To find out which pressure brought the density of Al (fcc) to 2.986 g/cm³ (within 0.020 g/cm³), I did a series of calculations in SIESTA 5.4.2 with PBEsol. I was limited to runs at 0, 4, 8, 12 and 16 GPa, so no intermediate settings were tried.

The starting point was 0 GPa, and the run there gave 2.787 g/cm³.

With the result too low, I used the fact that pressure raises the density to pick the side of the next step. 8 GPa gave 2.998 g/cm³.

Since that was close enough to 2.986 g/cm³, no further runs were needed.